The question was which of 9 crystals of space group R3m had a bulk modulus of 66.39 GPa, within 1.00 GPa. The bulk modulus was calculated with PBE in the unnamed plane-wave code, one candidate at a time. Previous calculations supplied the volume per atom of all candidates, which are set out in the following table.

```
candidate     volume per atom (Å³)
Mg2Zn3Te3Se2                28.640
GeSnC2                      14.345
AlGa2In2Sb5                 32.625
ZnPbSeS                     26.573
Hg2TeSe                     33.713
Cd2TeSe                     32.920
Zn2TeSe                     26.505
Ga5As2P3                    21.960
Al2Ga3As4P                  23.047
```

Among crystals of space group R3m, a larger volume per atom had mostly gone with a lower bulk modulus in earlier results. The choice of candidates followed this trend.

For Ga5As2P3, the first candidate, the bulk modulus was 69.94 GPa. The value lay above the target. The next candidate therefore had a larger volume per atom: Al2Ga3As4P, with 23.047 Å³, which gave 66.17 GPa. It was thus the crystal that had been looked for, with a result matching the target of 66.39 GPa.